# Tuning the density of TaNbCN (R3m) by biaxial strain in the (0001) plane

The question here is the biaxial strain in the (0001) plane at which the density of TaNbCN (R3m) comes to 11.213 g/cm³, within 0.020 g/cm³. It is answered by calculations with PBEsol in VASP. Calculations can be done at -1, 0, +1 and +2 % and at no other setting.

The first value, obtained at 0 %, is 11.489 g/cm³. It is known that stretching a crystal usually lowers its density. With the current value too high, the search continues at +1 %, which yields 11.352 g/cm³.

By a linear estimate from the last two runs, the target lies at about +2.0 %. The next run is at +2 %, the nearest available setting, and gives 11.221 g/cm³. The result lies close enough to 11.213 g/cm³, so the search stops after three runs.